**Finding the biaxial strain in its plane that gives WTeS (single layer) a chosen maximum zone-centre phonon frequency without LO shift**

At what biaxial strain in its plane does the maximum zone-centre phonon frequency without LO shift of WTeS (single layer) reach 381.8 cm⁻¹, within 0.5 cm⁻¹? We answer this with calculations using PBE in GPAW. Only the following settings are available for runs: -1, -0.5, 0, +0.5 and +1 %.

The first run, at 0 %, gives 385.0 cm⁻¹. We are above the target and do not yet know in which direction the value falls, so a second run is made at -0.5 %. It yields 387.4 cm⁻¹.

Drawing a straight line through the last two results, we expect the target near +0.67 %. We run at +0.5 %, the closest setting available, and obtain 382.7 cm⁻¹. The last step went the right way but not far enough, so we go further, to +1 %. This gives 380.3 cm⁻¹. We are left with two neighbouring settings, +0.5 % and +1 %, whose results bracket the target of 381.8 cm⁻¹ without either falling within the tolerance. The closer result belongs to +0.5 %: 382.7 cm⁻¹. A straight line through both results meets the target at about +0.69 %.